At which share of Cd replaced by Zn does the volume per atom of NaLaCd4P4 (P2/m) come to 22.34 Å³, within 0.20 Å³? Calculations with PBEsol in VASP 6.6.1 are used to answer this. No runs can be made at settings other than 0, 25, 50, 75 and 100 %.

At 100 %, the first calculation gives 19.06 Å³. Starting from an extreme setting gave a value that is too low. That leaves settings on one side only, and the next run, with 50 %, gives 20.84 Å³. The last two runs define a straight line that meets the target at about 8 %. Running at the nearest available setting, 0 %, gives 22.26 Å³. With this result the target of 22.34 Å³ is met within the tolerance, after three runs in total.

Runs described in this section are collected below in the order they were carried out.

| share replaced (%) | volume per atom (Å³) |
|---|---|
| 100 | 19.06 |
| 50 | 20.84 |
| 0 | 22.26 |